The biaxial strain in the (10-10) plane at which the band gap of InGaZnO4 (R3m) reaches 2.857 eV, within 0.007 eV, is sought by calculations with HSE06 in VASP 6.6.1. Runs are possible only at the following settings: 0, +0.5, +1 and +1.5 %.

The first run, at 0 %, gives 3.007 eV. +1 % was chosen next and gave 2.908 eV. It was selected because the first run, made at an extreme setting, gave a value that was too high, which leaves only the settings on one side.

A straight line through the last two runs reaches the target at about +1.52 %. The nearest available setting, +1.5 %, gives 2.860 eV. With this, 2.857 eV is reached within the tolerance, and no further setting is tried.